Which of 10 crystals that contain zirconium has a minimum direct gap of 6.16 eV, within 0.02 eV? The minimum direct gap is calculated with G0W0@PBE in ABINIT 10.8.3, one candidate at a time. The crystal structures had been relaxed with PBE+D3(BJ) before these calculations. The following table gives the known mean atomic mass of each candidate.

```json
[
  {"candidate": "ZrO2", "structure": "CdI2 type", "mean atomic mass (u)": 41},
  {"candidate": "ZrHfSe3S", "structure": "P3m1", "mean atomic mass (u)": 90},
  {"candidate": "ZrSnSe2S2", "structure": "P3m1", "mean atomic mass (u)": 72},
  {"candidate": "ZrPtS4", "structure": "P2/m", "mean atomic mass (u)": 69},
  {"candidate": "ZrHfS4", "structure": "P2/m", "mean atomic mass (u)": 66},
  {"candidate": "ZrSnSe4", "structure": "P-3m1", "mean atomic mass (u)": 88},
  {"candidate": "ZrSnSeS3", "structure": "P3m1", "mean atomic mass (u)": 64},
  {"candidate": "ZrSnSe3S", "structure": "P3m1", "mean atomic mass (u)": 80},
  {"candidate": "ZrHfSe2S2", "structure": "Pm", "mean atomic mass (u)": 82},
  {"candidate": "ZrHfSe2S2", "structure": "P3m1", "mean atomic mass (u)": 82}
]
```

Among crystals that contain zirconium, those with a higher mean atomic mass have mostly had a smaller minimum direct gap in earlier results, and the search uses this. First candidate: ZrHfSe3S. Its minimum direct gap comes out as 1.67 eV. The result lies below the target, so ZrO2 is tried next, as its mean atomic mass is lower (41 u). It gives 6.16 eV. The result is within the tolerance. This crystal is the one sought, found after two runs.